# Which share of Nb replaced by V gives TaNbN (Cm) the wanted lattice parameter a

At which share of Nb replaced by V does the lattice parameter a of TaNbN (Cm) reach 5.225 Å, within 0.010 Å? r2SCAN calculations in VASP answer this. Calculations are available only at 0, 33.3, 66.7 and 100 %.

At 0 %, the first run yields 5.299 Å. An extreme setting was tried first and returned a value above the target. The search continues on the one side left, with 66.7 %, which gives 5.170 Å. A straight line through the two latest results meets the target near 38 %, so the next run uses 33.3 % and gives 5.223 Å. That result meets the target of 5.225 Å within the tolerance. The search stops after three runs.